### Determination of the share of Bi replaced by Sb that sets the density of Li3Bi (I4/mmm)

At which share of Bi replaced by Sb does the density of Li3Bi (I4/mmm) come to 5.08 g/cm³, to within 0.08 g/cm³? Calculations with r2SCAN in the unnamed code are used to find out. Only the settings 0, 33.3, 66.7 and 100 % can be run.

Run 1 at 66.7 % gives 3.97 g/cm³. The result falls short of the target. A second run at 100 %, needed to establish the direction, yields 3.38 g/cm³. A straight line through the last two runs reaches the target at about 4 %. The nearest available setting is 0 %, which gives 5.07 g/cm³. The deviation from the target is within the tolerance, which ends the search.